# Matching a target maximum zone-centre phonon frequency without LO shift within crystals that contain thallium

One candidate at a time, PBEsol runs in VASP 6.6.1 look for a crystal among 8 crystals that contain thallium with a maximum zone-centre phonon frequency without LO shift of 650.77 cm⁻¹, within 20.00 cm⁻¹.

Already known for all candidates is the mean atomic mass:

| candidate | mean atomic mass (u) |
|---|---|
| TlCu3O2 (R-3m) | 71.2 |
| TaTl3Se4 (I-43m) | 138.7 |
| NaTlSb2Se4 (C2/m) | 98.3 |
| GaTlCu2S4 (I-42m) | 66.2 |
| Ti3TlC (Pm-3m) | 72.0 |
| GaTlAsP (P3m1) | 95.0 |
| TlPbBr3 (cubic perovskite) | 130.3 |
| ScTlSe2 (R-3m) | 101.8 |

Earlier results for crystals that contain thallium show that a higher mean atomic mass mostly goes with a lower maximum zone-centre phonon frequency without LO shift, which guides the choice. The first candidate, NaTlSb2Se4, gives 176.83 cm⁻¹. To go up, the next choice is TlCu3O2, whose mean atomic mass of 71.2 u is lower. It gives 646.86 cm⁻¹. The result meets the target of 650.77 cm⁻¹, which ends the search with this crystal.